Search over biaxial strain in the (001) plane for a chosen volume per atom of Ga2AsP (P-4m2)

For Ga2AsP (P-4m2), the biaxial strain in the (001) plane that gives a volume per atom of 22.27 Å³, within 0.04 Å³, is sought with PBE+D3 calculations in GPAW 26.7.0. Available settings for runs: 0, +0.75, +1.5 and +2.25 %, and none in between.

At +1.5 %, the result is 22.51 Å³. So far the result is too high, and stretching a crystal usually gives it more volume. The search therefore moves to 0 %: 22.16 Å³. A linear estimate from the last two runs puts the target near +0.47 %. The closest setting, +0.75 %, yields 22.34 Å³. The target of 22.27 Å³ lies between the results for 0 % and +0.75 %, the two neighbouring settings, and is matched by neither within tolerance, so no setting is found. +0.75 % is closest, with 22.34 Å³. A linear estimate between them gives about +0.46 %.